Goal: a volume per atom of 24.64 Å³ ± 0.03 Å³ for InCuSe2 (R3m), by varying the biaxial strain in the (10-10) plane. Calculations: MACE-MPA-0, MACE. The search is restricted to the settings -2.25, -1.5, -0.75 and 0 %.

The run at 0 % comes out at 25.25 Å³.

Stretching a crystal usually gives it more volume. With the value too high, the search moves to -1.5 %, which gives 24.83 Å³.

The last two runs, joined by a straight line, point to about -2.18 %. At -2.25 %, the closest available, the result is 24.63 Å³.

This is within the tolerance of the target, so the search ends.